The aim was to find the biaxial strain in the (001) plane at which the strain normal to the plane of HfTi2SiO8 (C2/m) reached 1.0 %, within 0.2 %. This was done with MACE-MPA-0 calculations in MACE. Only the settings -2, -1, +1 and +2 % were available for the runs.

At +1 %, the first run gave -1.1 %.

The value so far was too low. Since a crystal that is stretched in a plane usually gets thinner across it, the next run used -2 %, which gave 2.2 %.

A linear estimate from the last two runs put the target at about -0.9 %, so the next run was made at the nearest available setting, -1 %. It gave 1.1 %.

This was within the tolerance, and the search ended there.